This search looks for the pressure that gives H5C7 (P2_1) a minimum direct gap of 2.3 eV, within 0.1 eV. All runs use LDA in Quantum ESPRESSO. Geometry relaxation was done separately, using r2SCAN+D3(BJ). Calculations can be done for 0, 1.5, 3 and 6 GPa and for no other settings.

Starting point: 3 GPa. Result: 2.5 eV.

This is too high. One run does not show which way to go, so a second run is made at 6 GPa. It gives 2.3 eV.

This is within the tolerance. The search ends here.